The aim is to find, among 8 crystals that contain bismuth, a crystal whose minimum direct gap is within 0.05 eV of 2.87 eV. Each candidate is calculated in turn with PBE in CP2K 2026.2.

The table lists the formation energy of each candidate from previous calculations.

```
candidate	structure	formation energy (eV/atom)
CsLi6BiO6	R-3m	-1.65
AlBiO3	I4/mcm	-1.91
NaTi2BiO6	R3	-2.41
KYTaBiO6	P4mm	-2.32
LiBiO3	R-3	-1.13
Li6AgBiO6	R-3m	-1.45
ScBiO3	Cm	-2.23
Ti3Bi4O12	I4/mmm	-2.03
```

The choice uses the trend found earlier for crystals that contain bismuth: a higher formation energy mostly comes with a smaller minimum direct gap.

The search begins with KYTaBiO6, with a minimum direct gap of 2.28 eV. Being too low, the result calls for a lower formation energy. NaTi2BiO6, with −2.41 eV/atom, gives 2.84 eV. This crystal matches the target of 2.87 eV within tolerance and is the one sought, found after two runs.